## Which of the crystals that contain sulfur has the wanted volume per atom

Which of 12 crystals that contain sulfur comes to a volume per atom of 22.8 Å³, give or take 0.3 Å³? To find out, vdW-DF-cx calculations in SIESTA 5.4.2 are run for one candidate at a time.

For each candidate, the table gives the mean atomic mass, which is known in advance.

| candidate | structure | mean atomic mass (u) |
|---|---|---|
| Sn2PbSe2S | P3m1 | 105.77 |
| VSnS4 | P2/m | 49.65 |
| Mg5Zn3Se7S | R3m | 56.41 |
| TiVW2S8 | Pmm2 | 60.25 |
| Zn2SeS | P-4m2 | 60.45 |
| AlAgSeS | I2_12_12_1 | 61.47 |
| Zn2SeS | Pmn2_1 | 60.45 |
| MnS | R-3m | 43.50 |
| PbSnS2 | P4mm | 97.51 |
| Re2W2Se5S3 | P3m1 | 102.59 |
| Zn3TeSeS | Cm | 72.46 |
| Mo4Te5S3 | Pm | 93.17 |

Earlier results for crystals that contain sulfur show that those with a higher mean atomic mass mostly have a larger volume per atom, and this guides the choice of candidates. The first candidate is PbSnS2, with a calculated volume per atom of 25.1 Å³. To bring the result down, a crystal with a lower mean atomic mass is needed, and Zn3TeSeS, with a mean atomic mass of 72.46 u, gives 23.9 Å³. A linear estimate through the previous two points places the target at a mean atomic mass near 49.50 u. Of the untried candidates, VSnS4 with 49.65 u lies closest and comes out at 19.9 Å³. Following a straight line through the last two results, the target should lie at a mean atomic mass of about 66.19 u. The nearest candidate still available is AlAgSeS, with 61.47 u, and it gives 22.9 Å³. The answer is therefore AlAgSeS, with 22.9 Å³, found in four runs.